### Films that contain zinc: screening by electron affinity

The aim is an electron affinity of 3.209 eV, within 0.080 eV, among 11 films that contain zinc. Each candidate gets its own LDA calculation in GPAW 26.7.0. No relaxation was part of these runs. The structures had already been relaxed with r2SCAN.

Previous calculations give these band gaps for the candidates.

```
candidate	crystal structure	film	band gap (eV)
ZnSn2O3(100)	C2/m	8.9 Å	1.92
CaZn2P2(10-11)	P-3m1	6.1 Å	0.87
ZnCdTe2(11-20)	P3m1	8.8 Å	1.63
Zn2AgBO4(100)	I-42m	11.8 Å	0.63
MgZnO2(10-10)	R-3m	5.2 Å	0.60
Zn3TeSeS(100)	Imm2	4.0 Å	2.03
MgZnTe2(11-20)	R3m	4.4 Å	2.72
ZnO(110)	zinc blende	9.7 Å	1.12
ZnS(10-10)	wurtzite	13.1 Å	2.10
ZnHgSeS(11-20)	R3m	8.1 Å	1.14
CdZnS2(11-20)	P3m1	7.9 Å	1.96
```

Within films that contain zinc, earlier results mostly pair a larger band gap with a smaller electron affinity. The selection follows this.

Starting with ZnCdTe2(11-20), the result is 3.971 eV.

Too high. Next is ZnS(10-10), which has a larger band gap (2.10 eV), giving 4.139 eV.

Against expectation, ZnS(10-10) lands further from the target. Clearly band gap is not the only factor, and the search continues. With the value too high, MgZnTe2(11-20) comes next for its larger band gap of 2.72 eV, and it gives 3.168 eV.

This is the crystal we were looking for, so the search stops here.